Selection from crystals that contain iodine by bulk modulus

It was to be found which of 13 crystals that contain iodine reaches a bulk modulus of 23 GPa, within 1 GPa. For this, the candidates were calculated one at a time with PET-OMat-S, using UPET. For each candidate the volume per atom was known beforehand from earlier calculations, as shown in the following table.

```
candidate    structure  volume per atom (Å³)
Na2CaIN         P4/mmm                23.388
Ba2SbI            P3m1                53.439
Ca4IBr7             Cm                35.464
NaLaBiI         P4/mmm                36.391
NaI        zinc blende                46.007
TlI          rock salt                45.128
Li2HgI4          P-42m                38.517
KPtS6I           P-31c                28.455
CsTlICl           P4mm                48.432
Rb2InAuI6       P4/mmm                42.482
Ba2PI             R-3m                41.445
K2InAuI6        P4/mmm                42.057
CsSnI2Cl        P4/mmm                44.942
```

Among crystals that contain iodine, earlier results indicate that the bulk modulus is mostly lower where the volume per atom is larger. This served as a guide in the search.

The first candidate taken was NaLaBiI, and its bulk modulus came out as 31 GPa. Too high a result was obtained, and the next candidate, TlI, was picked for its larger volume per atom of 45.128 Å³. Its result is 14 GPa. By a linear estimate through the last two results, the target lies at a volume per atom of about 40.503 Å³. Among the remaining candidates, Ba2PI is closest, at 41.445 Å³, and gave 24 GPa. This agrees with the target of 23 GPa within the tolerance, and the search was concluded with this crystal. In total, three runs were made.